Biaxial strain in the (001) plane as a control on the in-plane stress of ZnCr2O4 (spinel)

The task was to find the biaxial strain in the (001) plane that brought the in-plane stress of ZnCr2O4 (spinel) to -2.84 GPa, within 0.60 GPa. Calculations were done with PBEsol in the unnamed plane-wave code. The available runs covered -2.4, -1.2, +1.2 and +2.4 % and no other settings.

We started at +2.4 %, which gave 5.92 GPa.

The value was too high. Since more stretching needs more tensile stress, the next run used -1.2 %, which gave -3.16 GPa.

That result lay close enough to the target of -2.84 GPa, so no further runs were made.